**Choice of share of Bi replaced by Sb for a set mean nearest-neighbour distance of Pd3Bi2Se2 (C2/m)**

This entry seeks the share of Bi replaced by Sb at which Pd3Bi2Se2 (C2/m) has a mean nearest-neighbour distance of 2.5930 Å. A deviation of 0.0009 Å is accepted. The runs use PBE in VASP 6.6.1. Runs are available only at the following settings: 0, 25, 50, 75 and 100 %.

The search starts at 50 %. The value there is 2.5775 Å. This is too low. One run does not show which way to go. A second run at 75 % gives 2.5759 Å. The search went the wrong way. Going to the other side, at 25 %, gives 2.5833 Å. The last step fell short. Going on to 0 % gives 2.5928 Å. The tolerance is met. The search is complete after four runs.